# Selecting one of the crystals of space group Imm2 by its minimum optical phonon frequency

Goal: a minimum optical phonon frequency of 49.78 cm⁻¹, within 4.00 cm⁻¹. Candidates: 10 crystals of space group Imm2. Method: SevenNet-l3i5+D3(BJ) in SevenNet, one candidate per run. Earlier calculations give the bulk modulus of each candidate:

```
candidate,bulk modulus (GPa)
SrCaHf2O6,164
Al5SbAs2P2,72
TaNbP2,198
Al2GaBi3,41
MgSc2PbO6,138
ZnSiO3,189
Ga5SbAs2P2,67
In7As3P3N,66
TaNbN2,293
B5SbAs2P2,140
```

Earlier results for crystals of space group Imm2 show that a higher bulk modulus mostly goes with a higher minimum optical phonon frequency. This guides the choice.

1. The first candidate is TaNbP2. Its minimum optical phonon frequency comes out at 133.34 cm⁻¹.
2. This is too high. So the next crystal should have a lower bulk modulus. We take Al2GaBi3, with bulk modulus 41 GPa. It gives 28.23 cm⁻¹.
3. A straight line through the last two results puts the target at a bulk modulus of about 73 GPa. Of the remaining candidates, Al5SbAs2P2 comes nearest (72 GPa). It gives 61.66 cm⁻¹.
4. A straight line through the last two results reaches the target at a bulk modulus near 61 GPa. The closest candidate still left is In7As3P3N (66 GPa), which gives 36.33 cm⁻¹.
5. Since the result is too low, we choose a crystal with a higher bulk modulus. This is Ga5SbAs2P2, at 67 GPa. Its result is 50.10 cm⁻¹.

That matches the target. The search stops here.